# The band gap of BN (P6_3/mmc) as a function of biaxial strain in the (0001) plane

For BN (P6_3/mmc) I wanted the biaxial strain in the (0001) plane at which the band gap reaches 3.407 eV, within 0.010 eV. I searched for it with rev-vdW-DF2 calculations in VASP. The settings are limited to -1.5, -0.75, 0, +0.75 and +1.5 %, so any run has to use one of them.

I began with a run at +0.75 % and got 3.429 eV.

The result lies above the target, but one run says nothing about the direction, so I added a run at +1.5 %. That gave 3.370 eV.

No setting met the tolerance. The target of 3.407 eV lies between the results for +0.75 % and +1.5 %, which are neighbouring settings, but neither result is close enough. The closer of the two is +0.75 %, at 3.429 eV. A straight line between the two results reaches the target at about +1.03 %.